Which of 14 crystals that contain molybdenum has a formation energy of −2.0941 eV/atom, within 0.0900 eV/atom? We calculate the formation energy with PBEsol in VASP, one candidate at a time. The mean atomic mass of every candidate is already known:

| candidate | structure | mean atomic mass (u) |
|---|---|---|
| NbW4MoSi8Ge4 | Amm2 | 80.0 |
| Au4Mo | I4/m | 176.8 |
| W2MoN3 | Imm2 | 84.3 |
| Ti2MoCN2 | P-3m1 | 38.6 |
| Co3Mo3SiGe2 | P-6 | 70.9 |
| Ru3MoSi4 | P-6m2 | 63.9 |
| Ca2TiMoO6 | P4/mmm | 32.0 |
| HfVMoC2 | R3m | 69.9 |
| FeMoSi2 | P2_1 | 52.0 |
| MgAlMo4 | C2/m | 72.5 |
| AlCo2Mo | P4/mmm | 60.2 |
| Ta2MoN3 | R32 | 83.3 |
| Co2Mo | P6_3/mmc | 71.3 |
| Ti4CrMoN6 | C2/m | 35.3 |

The choice follows a trend seen in earlier results for crystals that contain molybdenum. Those with a higher mean atomic mass mostly have a higher formation energy.

The search begins with W2MoN3, whose formation energy is −0.3903 eV/atom. That is too high, so the next candidate has a lower mean atomic mass: Ca2TiMoO6, at 32.0 u. It gives −2.8449 eV/atom. A straight line through the last two results puts the target at a mean atomic mass of about 48.0 u. Of the remaining candidates, FeMoSi2 comes closest (52.0 u) and gives −0.4389 eV/atom. A linear estimate points to a mean atomic mass of roughly 38.2 u. The closest remaining candidate is Ti2MoCN2, with 38.6 u. It yields −1.2198 eV/atom. Since the value is too high, we choose Ti4CrMoN6, whose mean atomic mass is lower at 35.3 u. Its result is −1.4615 eV/atom. The search ends without a match. The results so far and the search rule place the wanted crystal at a mean atomic mass between 32.0 u and 35.3 u, but no untried candidate falls in that range. The closest result is that of Ti4CrMoN6, at −1.4615 eV/atom.